Setting the density of Ba2TaRuO6 (P4/mmm) through the biaxial strain in the (001) plane

The target is a density of 8.05 g/cm³ for Ba2TaRuO6 (P4/mmm), with a tolerance of 0.02 g/cm³. The biaxial strain in the (001) plane is varied between runs, each calculated with PBEsol in SIESTA. At settings other than 0, +1, +2 and +3 %, no runs could be done.

Starting at 0 %, one obtains 8.22 g/cm³. The current result is too high, and stretching a crystal usually lowers its density. This fixes the side on which the next setting is chosen. At +2 % the calculation gives 7.98 g/cm³.

Drawing a straight line through the two most recent results gives an estimate of about +1.4 %. At the nearest available setting, +1 %, the value is 8.10 g/cm³. Of the two neighbouring settings +1 % and +2 %, whose results bracket the target of 8.05 g/cm³, neither lies within the tolerance. The best available value is 8.10 g/cm³, obtained at +1 %. A linear interpolation places the target at about +1.4 %.